Screening films with (010) faces for a set value of work function

Which of 15 films with (010) faces has a work function of 4.93 eV, within 0.03 eV? The work function is calculated with PBEsol in GPAW, one candidate at a time. Earlier calculations provide the following mean nearest-neighbour distance for the candidates.

```
candidate        crystal structure                     film  mean nearest-neighbour distance (Å)
HfTiGe2(010)                  Amm2                    3.8 Å                               2.6643
TaW2Si4Ge2(010)                 Cm                    9.2 Å                               2.5720
CuRuBC(010)                   Amm2                    5.3 Å                               1.8635
Mo2Si3Ge(010)                 Amm2                    9.1 Å                               2.5433
ZrTiSi4(010)                  Amm2                    5.4 Å                               2.5102
TaAgW3(010)                     Cm                    9.1 Å                               2.6648
MgFeF4(010)                   Cmmm                   10.3 Å                               1.9744
TaWSi4(010)                   Cmmm                    8.0 Å                               2.5352
NbMnP(010)                    Pnma                    3.6 Å                               2.3783
TaNbAsP(010)                    Cm                    5.1 Å                               2.4702
MnFeB2(010)                 Pmc2_1                   12.1 Å                               1.9359
AlCo2Ir(010)                  Immm                    8.2 Å                               2.4552
Mn2Fe3Co5(010)                   –  10 Å, Mn at the surface                               2.3892
In2CdSn3(010)                    –  10 Å, Cd at the surface                               3.0543
CoCuSi2(010)                Pmc2_1                    5.6 Å                               2.3106
```

For films with (010) faces, earlier results indicate that the work function is mostly smaller where the mean nearest-neighbour distance is larger. This serves as a guide.

The calculation for NbMnP(010), the first candidate, yields 4.39 eV. To raise the value, a candidate with a smaller mean nearest-neighbour distance is taken: CuRuBC(010), at 1.8635 Å. The result is 5.06 eV. A linear estimate places the target at a mean nearest-neighbour distance of about 1.9634 Å. Among those not yet calculated, MgFeF4(010) comes closest with 1.9744 Å. It yields 4.47 eV. A straight line through the two most recent points reaches the target at a mean nearest-neighbour distance of roughly 1.8879 Å. The nearest candidate left is MnFeB2(010), at 1.9359 Å, and its result is 4.92 eV. The target is reached with MnFeB2(010), at 4.92 eV, after four runs.